### Finding the biaxial strain in the (11-20) plane that gives NaNbO3 (R3m) a wanted volume per atom

Question: what biaxial strain in the (11-20) plane gives NaNbO3 (R3m) a volume per atom of 12.973 Å³, within 0.030 Å³? Runs at several settings with PBE in Quantum ESPRESSO 7.5 answer it. The calculations are limited to 0, +1.2, +2.4 and +3.6 %, and no other settings are possible.

The first run, at 0 %, gives 12.775 Å³. So far the result is too low. From physics we know that stretching a crystal usually gives it more volume. Following that, the next run is at +2.4 %, which gives 13.164 Å³. From the last two results, a straight line meets the target at roughly +1.2 %. The run at +1.2 %, the closest available, gives 12.962 Å³. Since this lies within the tolerance, the setting is accepted and the search ends.